### Setting the maximum zone-centre phonon frequency without LO shift of Cd2Hg2SeS3 (P3m1) through control of biaxial strain in the (10-10) plane

For Cd2Hg2SeS3 (P3m1), the biaxial strain in the (10-10) plane is sought at which the maximum zone-centre phonon frequency without LO shift comes to 264.86 cm⁻¹, with a tolerance of 1.00 cm⁻¹. Each run uses PET-OMat-S as implemented in UPET 0.3.1. The available runs are restricted to the settings -2, -1, 0, +1 and +2 %.

At +2 %, the first run yields 262.14 cm⁻¹.

Because the initial run was made at the extreme setting and its value was too low, the search could continue in one direction only. At +1 % the value is 267.08 cm⁻¹.

The results for +1 % and +2 % enclose the target of 264.86 cm⁻¹, but both miss it by more than the tolerance, and no other setting lies between them. The best available result is 267.08 cm⁻¹, for +1 %. A linear estimate puts the target at about +1.4 %.